## Finding the biaxial strain in the (001) plane that gives Ga4As3P (Amm2) a desired minimum direct gap

At which biaxial strain in the (001) plane does the minimum direct gap of Ga4As3P (Amm2) come to 2.282 eV, within 0.020 eV? We settle this by calculations with PBE0@PBE in GPAW 26.7.0. The geometries used here come from an earlier relaxation with r2SCAN. Calculations are available only at the following settings: -3, -1.5, 0, +1.5 and +3 %.

At 0 %, the first run gives 2.249 eV. The value is too low, and the direction to move is not yet known, so a second run follows at +3 %. It yields 1.735 eV.

Going in the opposite direction, to -3 %, gives 2.387 eV, since the last step had led away from the target. The last two runs, joined by a straight line, suggest about -2.0 %. We therefore try -1.5 %, the nearest available setting, which gives 2.334 eV. Neither -1.5 % nor 0 % gives a result within the tolerance, although the target of 2.282 eV lies between their results. Since they are neighbouring settings, there is nothing left to try. We report 0 % as the closest, with 2.249 eV, and note that a straight line between the two results reaches the target near -0.6 %.